The aim is to find the pressure at which the lattice parameter a of Ba2ZrTiO6 (P4/mmm) reaches 4.1476 Å, within 0.0030 Å. Calculations with PW91 in VASP 6.6.1 are used to answer this. Calculations are available only at the settings 0, 2, 4, 6 and 8 GPa.

The first run, at 8 GPa, gives 4.0852 Å. At this stage the value was too low. It is known that pressure usually shortens the lattice parameters. The search therefore turned to 6 GPa, and the result was 4.0999 Å.

The last two results, joined by a straight line, point to about -0.5 GPa. Since the nearest available setting is 0 GPa, the next run is made there. It gives 4.1492 Å. That result is within the tolerance, and the search is complete after three runs.